# A target volume per atom among crystals that contain lithium

Among 11 crystals that contain lithium, we look for one with a volume per atom of 16.6 Å³ within 0.6 Å³. PBE calculations in SIESTA handle one candidate after the other. Each candidate comes with a known mean atomic mass, listed below.

| candidate | structure | mean atomic mass (u) |
|---|---|---|
| LiFePt2 | P4/mmm | 113.24 |
| NaLiCO3 | C2/m | 14.99 |
| Li4Cd2GeSnS8 | Pm | 43.77 |
| LiY3Mg2Pd2 | R-3m | 66.89 |
| Li8ZrO6 | R-3 | 16.18 |
| NaLiBi2F12 | R-3m | 42.24 |
| Li3P | P6_3/mmc | 12.95 |
| K2LiScCl6 | Fm-3m | 34.28 |
| LiScN2F2 | P2_1/c | 19.65 |
| LiAl3 | Cu3Au type | 21.97 |
| Li2TiO3 | Immm | 18.29 |

Earlier results for crystals that contain lithium show that those with a higher mean atomic mass mostly have a larger volume per atom. This guides the choice among the candidates. LiScN2F2 comes first and gives a volume per atom of 12.1 Å³. That is too low, so the next candidate has a higher mean atomic mass: NaLiBi2F12, at 42.24 u. It gives 18.5 Å³. A linear estimate from the last two results places the target near a mean atomic mass of 35.53 u. The closest remaining candidate is K2LiScCl6, at 34.28 u, which yields 25.8 Å³. With K2LiScCl6, the value moves away from the target, which shows that the mean atomic mass is not the only factor at work. Since the value is too high, we move to a lower mean atomic mass and calculate LiAl3 (21.97 u), which yields 16.4 Å³. This is the crystal the search looks for, so the search stops.